At what biaxial strain in the (001) plane does the density of ZrTiNb4N6 (C2) come to 7.69 g/cm³, within 0.01 g/cm³? This is answered by calculations with r2SCAN, carried out in VASP. Within this data set, results can only be looked up at -0.8, 0, +0.8 and +1.6 %.

At 0 %, the first calculation gives 7.63 g/cm³.

The value so far is too low. Since stretching a crystal usually lowers its density, the next run uses -0.8 %, which gives 7.69 g/cm³. Since this falls within the tolerance, the search is complete.